**The mean nearest-neighbour distance across crystals that contain iodine: finding a match to a target**

Here the search runs over 11 crystals that contain iodine, seeking a mean nearest-neighbour distance of 3.3621 Å within 0.0300 Å. We compute one candidate at a time, with LAK in VASP. For each candidate the mean atomic mass is known in advance, as shown in the following table.

\begin{tabular}{lrr}
\hline
candidate & structure & mean atomic mass (u) \\
\hline
K2CaIN & P4/mmm & 51.8 \\
Na2CaIN & P4/mmm & 45.4 \\
K4I3Cl & Pm-3m & 71.6 \\
MgScSe2I & I-4m2 & 70.8 \\
K2IBr & P4/mmm & 71.2 \\
Na2IBr & P4/mmm & 63.2 \\
NaS4I & I4\_1/amd & 46.4 \\
Li2IBr & P4/mmm & 55.2 \\
CsI & CsCl type & 129.9 \\
SrCaAsI & Pmm2 & 82.4 \\
Cs2AgSbI6 & Fm-3m & 125.7 \\
\hline
\end{tabular}

For crystals that contain iodine, previous results suggest that the mean nearest-neighbour distance is mostly larger where the mean atomic mass is higher. The choice is guided by this.

Our first choice is Na2CaIN. Its mean nearest-neighbour distance is 2.6174 Å. That is too low, so next we take a crystal with a higher mean atomic mass: Cs2AgSbI6, whose mean atomic mass is 125.7 u. It gives 3.3043 Å. The linear estimate from the last two results places the target near a mean atomic mass of 132.5 u. The closest remaining candidate is CsI, at 129.9 u, which yields 4.0029 Å. There is no match, then. According to both the search rule and the results in hand, the crystal we want ought to have a mean atomic mass somewhere between 125.7 u and 129.9 u. None of the untried candidates lies between those values. Of everything computed, Cs2AgSbI6 came closest, at 3.3043 Å.